# Searching crystals of space group P4/mmm that contain chlorine for a set band gap

We searched 11 crystals of space group P4/mmm that contain chlorine for a band gap of 0.986 eV within 0.100 eV, running PBEsol in Quantum ESPRESSO 7.5 on one candidate at a time. Each candidate's formation energy, taken from earlier calculations, is given in the table.

| candidate | formation energy (eV/atom) |
|---|---|
| BaNa4S2Cl2 | −1.464 |
| CsAgClF | −1.280 |
| ScP2S4Cl | −0.559 |
| Cs2PtCl4 | −1.433 |
| SrLi4Se2Cl2 | −1.541 |
| Cs3NaIBrCl2 | −1.759 |
| Cs2BrCl | −1.958 |
| NaAgCl2 | −1.137 |
| CsRbPb2Cl6 | −1.525 |
| CsKGe2Cl6 | −1.364 |
| K2SnPbCl6 | −1.417 |

Among crystals of space group P4/mmm that contain chlorine, earlier results had shown that the band gap was mostly smaller where the formation energy was higher. We used this to pick candidates.

For the first candidate, CsKGe2Cl6, the band gap came out as 0.518 eV. This was too low, so the next candidate had a lower formation energy: BaNa4S2Cl2, at −1.464 eV/atom. It gave 2.243 eV. A straight line through the last two results put the target at a formation energy of about −1.391 eV/atom. Of those left, K2SnPbCl6 came nearest, at −1.417 eV/atom, and gave 1.019 eV. This crystal was the one sought, which ended the search.